The question here is at which share of Co replaced by Ni the density of Ti3Co3Si2Ge (P-6) reaches 6.22 g/cm³, within 0.01 g/cm³. We'll answer it with MACE-MPA-0 calculations in MACE 0.3.16. Keep in mind that the choices are 0, 33.3, 66.7 and 100 %. We can't do a run at any other setting.

Starting at 66.7 %, we get 6.18 g/cm³.

We're under the target. To see which way things go, we try 100 %, and that gives 6.15 g/cm³.

A linear estimate based on the last two runs says about 22 %. The nearest setting we have is 33.3 %, giving 6.22 g/cm³.

This result meets the target within the tolerance, and with three runs made, we're finished.